The target is a change in volume per atom of -3.0 % for CaS (rock salt), within 0.1 %. We calculate with r2SCAN in VASP to locate the pressure that gives it. Runs are available at 0.5, 1, 1.5 and 2 GPa and at no other setting.

A first calculation at 0.5 GPa gives -0.8 %. The opening run at the edge of the range returns a value above the target. That leaves settings on one side only, and 1 GPa comes next, with a result of -1.6 %. From the last two runs, a linear estimate puts the target at about 1.88 GPa. The run at 2 GPa, the nearest available setting, returns -3.0 %. The result lies within the tolerance, which ends the search after three runs.